**Biaxial strain in its plane and the band gap of MoSeS (single layer)**

The biaxial strain in its plane is varied until the calculated band gap of MoSeS (single layer) comes within 0.030 eV of 1.444 eV. All runs use rSCAN in VASP 6.6.1. Runs are restricted to the settings -2, -1, 0, +1 and +2 %.

A first calculation at +2 % gives a value of 1.230 eV. The value from the first run was too low, and that run already used an extreme setting. So the search can only go one way. 0 % comes next and gives 1.609 eV. The straight line through the two most recent points crosses the target at about +0.9 %. A run at +1 %, the nearest available setting, gives 1.437 eV. As this is within the tolerance of the target value, no further runs were made. The search required three runs.